# Solving for strain along [001] under uniaxial stress at a prescribed volume per atom of GaAs (zinc blende)

The strain along [001] under uniaxial stress is sought at which the volume per atom of GaAs (zinc blende) comes to 24.29 Å³, within 0.03 Å³. The volume per atom is calculated with GFN1-xTB in tblite 0.8.0. Restriction: the setting is limited to 0, +1.5, +3 and +4.5 %.

At 0 %, the first run gives 24.09 Å³. It is known that stretching a crystal usually gives it more volume. With the value too low, the search moves to +3 %, which gives 24.34 Å³. The results at 0 % and +3 % lie on either side of the target. At +1.5 %, between the two: 24.20 Å³. The target 24.29 Å³ falls between the results for +1.5 % and +3 %, which are adjacent settings. Both miss the tolerance. Closest: +3 %, at 24.34 Å³. A straight line between the two results crosses the target near +2.5 %.